Point defects in crystals that contain oxygen screened for a target substitution energy

A crystal with a substitution energy of 2.6 eV (tolerance 0.2 eV) is sought among 13 point defects in crystals that contain oxygen. Each candidate is calculated in turn, using PBE in VASP 6.6.1.

For reference, the change in volume per atom of each candidate, known from previous calculations, is tabulated here.

| candidate | crystal structure | defect | change in volume (%) |
|---|---|---|---|
| TaNb3O8 | Cmmm | N-doped, cell of 24 atoms | 0.2 |
| MgGa2O4 | spinel | Li-doped, cell of 28 atoms | -0.3 |
| Si3GeO8 | C2 | Ga-doped, cell of 24 atoms | 2.7 |
| Al3GaO6 | R3 | Zn-doped, cell of 40 atoms | 1.5 |
| SiGeO4 | Cmmm | Ga-doped, +1.6% biaxial strain in the (001) plane, cell of 24 atoms | 0.5 |
| NaBiO3 | R-3 | Li-doped, cell of 30 atoms | -2.0 |
| Mg4ZnO5 | R-3m | Cu-doped, cell of 40 atoms | 0.0 |
| Mg3Zn5O8 | Imm2 | Bi-doped, cell of 32 atoms | 4.0 |
| Li2TaNbO6 | R3 | Mn-doped, cell of 40 atoms | 1.3 |
| BaTaO3 | cubic perovskite | Ca-doped, cell of 40 atoms | -0.9 |
| MgZnO2 | P3m1 | In-doped, cell of 32 atoms | 2.8 |
| La2AlGaO6 | R-3 | Ge-doped, cell of 40 atoms | 1.4 |
| Mg3ZnO4 | Cmmm | Li-doped, cell of 32 atoms | -0.9 |

Previous results show that, for point defects in crystals that contain oxygen, the changes in volume per atom and substitution energies mostly rise together: a larger change in volume per atom goes with a higher substitution energy. The choice was made accordingly.

1. The first candidate is Cu-doped Mg4ZnO5. Its substitution energy comes out as 2.1 eV.
2. Below target, hence a candidate with a larger change in volume per atom: Ga-doped SiGeO4 (change in volume per atom 0.5 %) gives 1.0 eV.
3. Departure from the rule of thumb at Ga-doped SiGeO4: the result moved away from the target. More than the change in volume per atom is involved. The search is continued. To raise the value, Ge-doped La2AlGaO6 is calculated (change in volume per atom 1.4 %, larger): 2.7 eV.

This crystal is the one sought, and the search ends here.